Which of 13 point defects in crystals that contain magnesium has a substitution energy of 3.81 eV, to within 0.20 eV? To answer this, the substitution energy is calculated for individual candidates in turn, using PBE in the unnamed plane-wave code.

Values of the change in volume per atom from earlier calculations are available for all candidates and are tabulated below.

| candidate | crystal structure | defect | change in volume (%) |
|---|---|---|---|
| Mg2SiSnO6 | R3 | Al-doped, cell of 40 atoms | 1.3 |
| MgRuSn4 | I4/mcm | Cd-doped, cell of 24 atoms | 0.8 |
| MgO | I4/mmm | N-doped, +0.8% biaxial strain in the (001) plane, cell of 54 atoms | 0.3 |
| Mg4Zn3O7 | C2/m | Cl-doped, cell of 42 atoms | 5.2 |
| MgZnSe2 | P3m1 | Cu-doped, cell of 36 atoms | −0.5 |
| Mg6BiSbAs2 | Fmm2 | Ge-doped, cell of 50 atoms | −0.1 |
| Mg3ZnHg2S6 | P3m1 | Li-doped, cell of 36 atoms | −1.8 |
| MgZn2Cd2S5 | R3m | P-doped, cell of 40 atoms | 0.5 |
| Mg3BN3 | P6_3/mmc | Si-doped, cell of 56 atoms | 1.2 |
| Sr2MgReO6 | Fm-3m | S-doped, cell of 40 atoms | 3.9 |
| MgHfSi2O7 | C2 | Al-doped, cell of 33 atoms | 1.3 |
| MgRh2O4 | spinel | Au-doped, cell of 56 atoms | 1.3 |
| Mg2AgPd | Cmmm | Cd-doped, +1.2% biaxial strain in the (110) plane, cell of 32 atoms | 0.4 |

The selection relies on a trend seen in earlier results for point defects in crystals that contain magnesium: those with a larger change in volume per atom mostly have a higher substitution energy.

1. The search begins with Ge-doped Mg6BiSbAs2. Its substitution energy is calculated as 1.30 eV.
2. To raise the result, the next crystal has a larger change in volume per atom: Al-doped MgHfSi2O7, at 1.3 %. Its calculation gives 2.24 eV.
3. Using a linear estimate from the last two results, the target corresponds to a change in volume per atom of about 3.6 %. S-doped Sr2MgReO6 is closest with 3.9 %, and its calculation yields 3.78 eV.

The crystal sought has thus been found after three runs.